For Zr4Hf3N7 (C2/m), a mean nearest-neighbour distance of 2.265 Å is wanted, with a tolerance of 0.001 Å. The biaxial strain in the (100) plane is changed from run to run, and the mean nearest-neighbour distance is calculated each time with PBE in VASP 6.6.1. Calculations can be run only at the following settings: 0, +1, +2 and +3 %.

A value of 2.289 Å is found in the first run, which is made at +3 %. A value that is too high has been obtained. As stretching a crystal usually moves its atoms apart, the next run is made at +2 %. This run yields 2.282 Å. The next setting is found with a straight line through the last two runs, which meets the target at about −0.4 %. At 0 %, the nearest setting available, a value of 2.265 Å is obtained. The target is therefore met within the tolerance, and the search ends here after three runs.